## Which of the crystals that contain antimony has the wanted effective hole mass

We seek, among 9 crystals that contain antimony, one with an effective hole mass of 0.67 mₑ (tolerance 0.01 mₑ). Candidates are calculated one by one with PBEsol in FLEUR. Structural relaxation had been carried out beforehand with PBE.

From earlier calculations, the band gaps of the candidates are as follows.

| candidate | band gap (eV) |
|---|---|
| Al3InSb2As2 (Cmm2) | 0.379 |
| CsKAgSbCl6 (F-43m) | 1.240 |
| Sr4Sb2O (I4/mmm) | 0.961 |
| Al2SbAs (R3m) | 0.312 |
| SrMg2Sb2 (P-3m1) | 0.952 |
| Al2SbAs (P-4m2) | 0.599 |
| Al3Sb2As (P3m1) | 0.300 |
| PbSbAsO6 (P312) | 1.944 |
| Al4SbP3 (Amm2) | 0.340 |

In earlier results for crystals that contain antimony, the band gap and effective hole mass mostly rise together, a larger band gap going with a larger effective hole mass. This shapes the choice.

The calculation for SrMg2Sb2, taken first, gives 0.22 mₑ. Since the value falls short of the target, we choose a larger band gap: PbSbAsO6 (1.944 eV), which gives 0.67 mₑ. The result agrees with the target of 0.67 mₑ within the tolerance, so this is the crystal sought.